Using r2SCAN in the unnamed code, we look for the share of Ge replaced by Sn at which SiGe3O8 (P2/m) reaches a volume per atom of 10.94 Å³, allowing 0.10 Å³ either way. The available settings are 0, 33.3, 66.7 and 100 %, and no others can be run.

At 33.3 %, the first calculation gives 9.57 Å³.

The value is too low, but one run does not show the direction. We try 0 % next and get 8.92 Å³.

Wrong direction. We go to the other side instead, at 66.7 %, and get 10.26 Å³.

We are closer but not yet there, so the next run goes further, to 100 %. It gives 10.96 Å³.

The target of 10.94 Å³ is met within the tolerance, and the search ends here.